Among 12 crystals that contain magnesium, a crystal is sought whose elastic constant C13 equals 35 GPa, within 3 GPa. Each candidate is calculated in turn with MACE-MPA-0 in MACE.

Each candidate's formation energy, from earlier calculations, appears in the table below.

```
candidate,structure,formation energy (eV/atom)
MgZn4CuO6,P3m1,-1.592
LaMg2Ge2,P-3m1,-0.508
Mg2Pb3As3,P4mm,0.006
MgTiN2,P3m1,-1.245
MgHgS2,R3m,-0.768
Mg4PbAs2P2,P4/mmm,-0.234
MgZn2O3,P6_3mc,-1.970
LaMgBiSb,P4/nmm,-0.716
MgZnO2,R3m,-2.162
Li7Mg,P-6m2,-0.014
MgZn4SeS4,R3m,-0.905
MgB2,P6/mmm,-0.145
```

Previous results show a trend within crystals that contain magnesium: a higher formation energy mostly goes with a lower elastic constant C13. The search uses this to choose.

As a starting point, LaMg2Ge2 is calculated, giving an elastic constant C13 of 25 GPa. A lower formation energy is needed after this low result, and MgHgS2, at −0.768 eV/atom, is calculated next, giving 35 GPa. In total two runs were needed to find the crystal that was looked for.